The minimum direct gap of Cd2PI (P3m1) is to be brought to 2.54 eV (tolerance 0.08 eV) by varying the thickness of a film with (11-20) faces. Each run uses PBEsol in Quantum ESPRESSO. Settings that can be run are limited to 4.3, 6.5, 8.7 and 10.9 Å.

Initial setting 8.7 Å. Result: 1.34 eV. The value is below the target, and the direction is not yet known. Second run at 6.5 Å gives 1.54 eV. Not yet far enough. Continuing in the same direction to 4.3 Å gives 2.57 eV. That meets the target 2.54 eV within tolerance. Search stopped after three runs.

For reference, the full sequence of runs is tabulated below.

| thickness (Å) | minimum direct gap (eV) |
|---|---|
| 8.7 | 1.34 |
| 6.5 | 1.54 |
| 4.3 | 2.57 |